# The minimum direct gap of crystals of three elements and the choice of a candidate

Among 10 crystals of three elements, a crystal is sought whose minimum direct gap is 7.7 eV, within 0.3 eV. Each candidate is calculated in turn with Hartree-Fock, using VASP 6.6.1. Structural relaxation had been carried out earlier with r2SCAN, not with the method of these calculations. For all candidates the mean atomic mass is known in advance, as listed here.

```
candidate,structure,mean atomic mass (u)
In3AsP2,I-4m2,80.22
ZnCdTe2,P3m1,108.25
ZnSnO3,R3c,46.42
Al3AsP2,I-4m2,36.30
BaTiO3,R3m,46.64
Ga3AsP2,I-4m2,57.67
Ba2SO,Pmma,80.68
Ca2SO,Pmma,32.05
KAlO2,P4_12_12,24.52
Sn3TeSe2,P2/m,106.95
```

Within crystals of three elements, earlier data show that crystals with a higher mean atomic mass mostly have a smaller minimum direct gap. This is used to direct the search.

Starting with BaTiO3, the result is 13.0 eV.

The result exceeds the target, so the search turns to a higher mean atomic mass. With Sn3TeSe2, whose mean atomic mass is 106.95 u, the value is 3.3 eV.

Drawing a straight line through the two latest results gives a mean atomic mass of about 79.59 u. In3AsP2, with 80.22 u, is closest among those left and yields 6.5 eV.

The result falls short of the target, so the search turns to a lower mean atomic mass. With Ga3AsP2, whose mean atomic mass is 57.67 u, the value is 7.8 eV.

The target is met by Ga3AsP2, with a value of 7.8 eV.